Selecting from crystals that contain niobium by density

Which of 10 crystals that contain niobium has a density of 7.7 g/cm³, within 0.3 g/cm³? The density is calculated with LDA in SIESTA, one candidate at a time. The mean atomic mass of every candidate is known beforehand:

| candidate | structure | mean atomic mass (u) |
|---|---|---|
| NbSnSe2S2 | P2/m | 72 |
| Ta5NbW6 | Cm | 175 |
| Hf4TiNbN6 | P3m1 | 78 |
| HfNbO4 | P-4m2 | 56 |
| TaNbC2 | P-6m2 | 74 |
| NbSi2 | I4/mmm | 50 |
| Ti2NbVS8 | Pmmm | 41 |
| K2TaNbO6 | R3m | 45 |
| Nb2Bi2Te3Se5 | Pm | 115 |
| TaNbCo6 | P-6m2 | 78 |

Earlier results for crystals that contain niobium show that those with a higher mean atomic mass mostly have a higher density. This guides the choice of the next candidate. First comes Hf4TiNbN6, with a density of 12.1 g/cm³. The value lies above the target, so the next candidate needs a lower mean atomic mass. Ti2NbVS8, with 41 u, gives 3.7 g/cm³. By a linear estimate from the last two results, the target lies near a mean atomic mass of 59 u. The closest candidate left is HfNbO4 (56 u). It gives 9.0 g/cm³. A straight line through the last two results puts the target at a mean atomic mass of about 52 u. Of the remaining candidates, NbSi2 comes nearest, with 50 u, and gives 5.8 g/cm³. Given the rule of the search and the results of four runs, the wanted mean atomic mass should be between 50 u and 56 u. No candidate that has not yet been tried has a value in that span, so the search ends without a match. The best result was 9.0 g/cm³, for HfNbO4.